**Determination of the strain along [1-100] under uniaxial stress at which Zn3AlInO6 (R3m) attains a specified volume per atom**

The aim is a volume per atom of 11.466 Å³ (tolerance 0.009 Å³) for Zn3AlInO6 (R3m), to be reached by adjusting the strain along [1-100] under uniaxial stress. All runs are carried out with VASP at the PBEsol level. Calculations are available only at the settings -3.6, -2.4, -1.2 and 0 %.

The search is begun at 0 %, where 11.492 Å³ is found.

Because stretching a crystal usually gives it more volume, a value that is too high indicates on which side the search should continue. Accordingly, −1.2 % is tried next, and 11.447 Å³ is obtained. The search ends without a suitable setting. The neighbouring settings −1.2 % and 0 % give results on either side of the target, 11.466 Å³, and both lie outside the tolerance. The nearest result, 11.447 Å³, belongs to −1.2 %. Linear interpolation places the target at about −0.7 %.